The objective is a mean nearest-neighbour distance of 1.938 Å for Al4GaInN6 (P3m1), to within 0.002 Å, by adjusting the biaxial strain in the (10-10) plane. Each run is a PET-OMAD-S calculation in UPET. Calculations are available only at the following settings: 0, +1, +2 and +3 %.

The search begins at 0 %, which gives 1.915 Å. The value so far is too low. Since stretching a crystal usually moves its atoms apart, the next run uses +2 %, which gives 1.934 Å. Moving in the same direction, a run is made at +3 %, since the previous step fell short. It gives 1.944 Å. Although the results for +2 % and +3 % enclose the target of 1.938 Å, neither lies within the tolerance, and no setting between them is available. The closest result is 1.934 Å, obtained with +2 %. A linear estimate puts the required setting at about +2.4 %.